Calculations with r2SCAN in the unnamed code are used to find the thickness of a film with (001) faces at which Al2CoNi (P2_1) has a mean nearest-neighbour distance of 2.3403 Å, to within 0.0010 Å. At settings other than 4.6, 9.1, 13.7 and 18.3 Å, no runs could be done.

At 13.7 Å, the first calculation gives 2.3667 Å. This is too high, and one run does not show which way to go, so a second run is made at 18.3 Å. It gives 2.3688 Å. The last step led away from the target. Switching to the other side at 4.6 Å gives 2.3402 Å. The result lies close enough to 2.3403 Å to count as a match, and the search stopped here.